The task is to find the pressure at which MoSi2 (I4/mmm) has a mean nearest-neighbour distance of 2.5738 Å, to within 0.0010 Å. The mean nearest-neighbour distance is calculated with MS2 in GPAW. Keep in mind that the crystal can be computed at 0, 4, 8 and 12 GPa only.

A first run is made at 4 GPa, and it gives 2.5843 Å. The value so far is too high. Since pressure usually brings the atoms closer together, the next setting to try is 8 GPa, which gives 2.5744 Å. This is within the tolerance of the target, so the search ends here.